This section traces a search for the share of Se replaced by Te at which the band gap of CdHgSeS (P3m1) equals 0.472 eV, within 0.020 eV, based on HSE06 calculations performed in VASP 6.6.1. Before these calculations, the crystal structures had been relaxed with PBE. No settings other than 0, 33.3, 66.7 and 100 % were considered in the runs.

A first calculation at 33.3 % gives a value of 0.610 eV.

The value lies above the target. Since one run alone cannot show the direction, we try 66.7 % next and obtain 0.468 eV.

That result is close enough to the target, so no further runs are needed. In total the search took two runs.